The task is to find, among 11 crystals of space group P-4m2 that contain sulfur, a crystal with a mean nearest-neighbour distance of 2.4263 Å, give or take 0.0100 Å. Calculations with PBE, carried out in CP2K, are made for one candidate after another.

The following table gives the known mean atomic mass of each candidate.

| candidate | mean atomic mass (u) |
|---|---|
| ZrHf2NbS8 | 66 |
| Mg2TeS | 52 |
| HfSnS4 | 71 |
| CdZnS2 | 60 |
| MgCu2S2 | 43 |
| Cd2TeS | 96 |
| Cd3HgS4 | 83 |
| ZrSnS4 | 56 |
| Ba3Sr3Pb2S2 | 115 |
| Hf2SiGeS2 | 87 |
| YNbS2O2 | 46 |

Since earlier results for crystals of space group P-4m2 that contain sulfur show that a higher mean atomic mass mostly goes with a larger mean nearest-neighbour distance, the mean atomic mass of each candidate serves as a guide in choosing which one to try.

Taking Cd2TeS first, we obtain 2.6823 Å. That result is too high, so a crystal with a lower mean atomic mass comes next: HfSnS4, whose mean atomic mass is 71 u. It gives 2.5296 Å. Since the value lies above the target, we turn to a crystal with a lower mean atomic mass, namely CdZnS2 with 60 u, and obtain 2.4281 Å. Because this result meets the target of 2.4263 Å within the tolerance, this crystal is the one the search was after.